Target volume per atom for Ta2Nb4AsP5 (Cm): search over strain along [001] under uniaxial stress

At which strain along [001] under uniaxial stress does the volume per atom of Ta2Nb4AsP5 (Cm) come to 16.09 Å³, within 0.01 Å³? Calculations with PET-MAD-S 1.6 in UPET 0.3.1 are used to answer this. Calculations are available only at the following settings: -1, -0.5, 0, +0.5 and +1 %.

Run 1 is made at 0 % and gives 16.15 Å³. It is known that stretching a crystal usually gives it more volume. As the value was too high, the search moved to -0.5 %, and the result was 16.12 Å³. A straight line through the last two runs reaches the target at about -1.00 %. The nearest available setting is -1 %, which gives 16.09 Å³. This lies within the tolerance of the target value, and the search ends here.

The following table summarizes every run described in the text, in the sequence in which it was performed.

| strain (%) | volume per atom (Å³) |
|---|---|
| 0 | 16.15 |
| -0.5 | 16.12 |
| -1 | 16.09 |